Matching a wanted formation energy within crystals that contain hafnium

Among 11 crystals that contain hafnium, we seek one whose formation energy equals -2.5909 eV/atom within 0.1000 eV/atom, evaluating the candidates one after another with PBEsol in VASP.

The mean nearest-neighbour distance of each candidate is known from earlier calculations and is listed in the following table.

<table>
<tr><th>candidate</th><th>structure</th><th>mean nearest-neighbour distance (Å)</th></tr>
<tr><td>Zr2Hf3CrN6</td><td>P2/m</td><td>2.188</td></tr>
<tr><td>HfSnN2</td><td>Ima2</td><td>2.078</td></tr>
<tr><td>HfTiNb2O8</td><td>Pmm2</td><td>1.999</td></tr>
<tr><td>Hf2GeSnO8</td><td>Cmmm</td><td>1.978</td></tr>
<tr><td>HfPbN2</td><td>P4/nmm</td><td>2.115</td></tr>
<tr><td>HfNb2C</td><td>P6_3/mmc</td><td>2.409</td></tr>
<tr><td>HfAlTlBi2</td><td>P-4m2</td><td>2.987</td></tr>
<tr><td>SrMgHf2O6</td><td>I-42m</td><td>2.131</td></tr>
<tr><td>Hf4TiN5</td><td>C2/m</td><td>2.198</td></tr>
<tr><td>Sr2HfSnN4</td><td>C2/m</td><td>2.327</td></tr>
<tr><td>SrHf2PbO6</td><td>P-6m2</td><td>2.222</td></tr>
</table>

Previous results for crystals that contain hafnium suggest that their formation energy mostly rises with the mean nearest-neighbour distance, being higher where the mean nearest-neighbour distance is larger. This relation guided which candidates were tried.

We begin with Hf4TiN5, which gives -1.9638 eV/atom. To bring the result down, we choose a crystal with a smaller mean nearest-neighbour distance, HfSnN2 at 2.078 Å, which gives -0.8568 eV/atom. The result for HfSnN2 moved away from the target, against the rule of thumb, so the mean nearest-neighbour distance is not all that counts. The search continues. Since the result lies above the target, we turn to a crystal with a smaller mean nearest-neighbour distance, namely Hf2GeSnO8 (1.978 Å), which yields -2.6714 eV/atom. Its value matches the target of -2.5909 eV/atom within the tolerance, so this crystal is the one the search was looking for.